Effective hole mass of crystals that contain indium: screening for a target value

Which of 11 crystals that contain indium has an effective hole mass of 0.45 mₑ, within 0.03 mₑ? The effective hole mass is calculated with PBEsol in CP2K 2026.2, one candidate at a time. Prior to these calculations, all structures had been relaxed with r2SCAN.

From earlier calculations, the minimum direct gap is available for every candidate. These values are tabulated below.

```json
[
  {"candidate": "AlGa4InN6", "structure": "P3m1", "minimum direct gap (eV)": 0.823},
  {"candidate": "ZrIn2F6", "structure": "C2/m", "minimum direct gap (eV)": 3.139},
  {"candidate": "Sc3In2N5", "structure": "R3m", "minimum direct gap (eV)": 0.997},
  {"candidate": "TaInPb2O6", "structure": "I4/m", "minimum direct gap (eV)": 2.274},
  {"candidate": "Sc4InN5", "structure": "R-3m", "minimum direct gap (eV)": 1.327},
  {"candidate": "AlGa2In2P5", "structure": "Cm", "minimum direct gap (eV)": 1.222},
  {"candidate": "LaInSe3", "structure": "Pnma", "minimum direct gap (eV)": 0.877},
  {"candidate": "Y2Sc3Al2InN8", "structure": "Pmm2", "minimum direct gap (eV)": 0.575},
  {"candidate": "AlIn3B2N6", "structure": "Cm", "minimum direct gap (eV)": 0.730},
  {"candidate": "Al2In3As3P2", "structure": "Cm", "minimum direct gap (eV)": 0.755},
  {"candidate": "InPO4", "structure": "I4_1/amd", "minimum direct gap (eV)": 2.967}
]
```

Among crystals that contain indium, earlier results indicate that a larger minimum direct gap mostly goes with a larger effective hole mass. The choice of candidates was guided by this. The first candidate is LaInSe3. Its effective hole mass comes out as 0.36 mₑ. Below target, hence a candidate with a larger minimum direct gap: Sc3In2N5 (minimum direct gap 0.997 eV) gives 0.44 mₑ. The crystal sought is therefore this one. No further candidates were examined.